# Finding the pressure for a set lattice parameter c in Zr3Hf2O10 (R-3m)

Runs with SevenNet-0 in SevenNet determine the pressure at which Zr3Hf2O10 (R-3m) has a lattice parameter c of 44.0975 Å, within 0.0200 Å. Only the settings 0, 2, 4, 6 and 8 GPa are available for this search.

The search begins at 0 GPa, which yields 44.3387 Å.

The current value is too high. It is known that pressure usually shortens the lattice parameters. This points the search to 4 GPa, and the run there gives 44.0894 Å.

The value falls within the tolerance of the target, which ends the search.

Between the runs, interpolation gives about 3.87 GPa for exactly 44.0975 Å.